The question was at which strain along [110] under uniaxial stress the transverse strain of CdGeAs2 (I-42d) would be 0.50 %, with a tolerance of 0.09 %. It was answered by runs with r2SCAN in the unnamed plane-wave code. Only the settings -3, -1.5, +1.5 and +3 % were open to calculation.

A first calculation at +1.5 % yielded -0.45 %. The value so far was too low. Since a crystal that is stretched in one direction usually shrinks across it, the next run used -3 %, which gave 0.89 %. A straight line through the last two runs reached the target at about -1.7 %. The nearest available setting, -1.5 %, gave 0.45 %. This lay within the tolerance, and no further settings were tried.